Search for the strain along [0001] under uniaxial stress that gives Cr3Mo3Si2 (R32) a target density

The strain along [0001] under uniaxial stress is to be found at which Cr3Mo3Si2 (R32) has a density of 8.14 g/cm³, within 0.01 g/cm³. Calculations are done with PBEsol in GPAW. The available settings are limited to -3, -1.5, 0, +1.5 and +3 %.

A first run at 0 % gives 8.08 g/cm³. The value so far is too low. Since stretching a crystal usually lowers its density, -1.5 % was run next. It gave 8.13 g/cm³. This is close enough to the target. The search was completed in two runs.